To find which of 12 films that contain palladium reaches a maximum atomic spin moment of 1.855 μB (within 0.100 μB), I ran PBEsol in VASP 6.6.1 on one candidate after another. Here is the density of states near the Fermi level for each candidate, taken from earlier calculations:

\begin{tabular}{lrrr}
\hline
candidate & crystal structure & film & DOS within 0.2 eV of the Fermi level (states/eV per atom) \\
\hline
NiAuPd2(110) & – & 8 Å, Au at the surface & 1.4 \\
MnPdGe(10-10) & P-62m & 4.1 Å & 0.6 \\
Fe2Co4Pd3(001) & – & 12 Å, Fe at the surface & 1.2 \\
FePd3(111) & Cu3Au type & 6.6 Å & 0.9 \\
FePd(11-20) & R-3m & 6.7 Å & 0.9 \\
Ni5Pd2(100) & C2/m & 4.0 Å & 2.1 \\
MnPdTe2(11-20) & P-3m1 & 4.1 Å & 0.6 \\
FeCo3Ni3Pd2(11-20) & – & 8 Å, Fe at the surface & 1.2 \\
CoPd(110) & Pmmm & 6.4 Å & 1.1 \\
CoNiPd2(110) & Pmm2 & 10.6 Å & 1.2 \\
Pd3Pt2Ru(101) & – & 14 Å, Ru at the surface & 1.7 \\
Ni3Pd2(100) & C2/m & 7.3 Å & 1.7 \\
\hline
\end{tabular}

Earlier results for films that contain palladium suggest that the maximum atomic spin moment is mostly smaller when the density of states near the Fermi level is higher. That guided my choice. I started with FePd3(111), which gives 3.275 μB. This is too high, so a crystal with a higher density of states near the Fermi level is next: NiAuPd2(110), with 1.4 states/eV per atom. It gives 0.783 μB. The value is too low, so CoPd(110) is tried next for its lower density of states near the Fermi level of 1.1 states/eV per atom. It gives 1.919 μB. So this crystal is the answer, after three runs.